Screening of tantalum-doped crystals that contain oxygen for a target substitution energy

Calculations with MACE-MPA-0 in MACE are used to find, among 11 tantalum-doped crystals that contain oxygen, one with a substitution energy of 2.101 eV within 0.100 eV. Each calculation treats a single candidate. Values of the change in volume per atom are available for every candidate from prior calculations. They are given in the table.

```
candidate   crystal structure                      defect  change in volume (%)
ZrHfO4                   Pban  Ta-doped, cell of 24 atoms                −1.563
KSrNbPO6                F-43m  Ta-doped, cell of 40 atoms                 0.163
ZrTi3O8                  C222  Ta-doped, cell of 36 atoms                 1.503
LaSbO4                   Pbcn  Ta-doped, cell of 48 atoms                −0.117
SrZrO3                   Pnma  Ta-doped, cell of 40 atoms                −0.874
BaSrHfTiO6                I-4  Ta-doped, cell of 40 atoms                 1.178
Zr2SiGeO8                 I-4  Ta-doped, cell of 24 atoms                −2.805
Mg2Zr3O8               P6_3mc  Ta-doped, cell of 26 atoms                −1.165
Hf3TiO8                 I-42m  Ta-doped, cell of 24 atoms                −1.428
Hf2SiGeO8                 I-4  Ta-doped, cell of 24 atoms                −1.291
Ba2ZrTiO6               Fm-3m  Ta-doped, cell of 40 atoms                −0.793
```

In earlier results for tantalum-doped crystals that contain oxygen, the change in volume per atom and the substitution energy mostly move in opposite directions, a larger change in volume per atom corresponding to a lower substitution energy. This trend directs the search.

Ta-doped ZrTi3O8 is calculated first and gives 0.258 eV. The result falls short of the target. The next candidate is therefore Ta-doped KSrNbPO6, whose change in volume per atom is smaller at 0.163 %. Its result is −0.769 eV. The result for Ta-doped KSrNbPO6 moved away from the target, contrary to the rule of thumb, so the change in volume per atom alone does not determine the outcome. The search continues. Being below the target, the result points to a crystal with a smaller change in volume per atom. For Ta-doped Hf3TiO8, with −1.428 %, the calculation gives 2.160 eV. This is the crystal that was looked for, and the search stops here.